The question is which biaxial strain in the (100) plane brings the strain normal to the plane of MgZn3Cd2O6 (Cm) to 2.3 %, within 0.2 %. Calculations with PBE in VASP 6.6.1 answer it. The available settings are -2, -1, +1 and +2 %. No others can be run.

The first run, at +2 %, gives -2.3 %. So far the result is too low. Since a crystal that is stretched in a plane usually gets thinner across it, the next setting is +1 %. It gave -1.2 %. The linear estimate from the last two runs is about -2.2 %. The closest setting on offer is -2 %. The result is 2.3 %. This is within the tolerance. The search ends.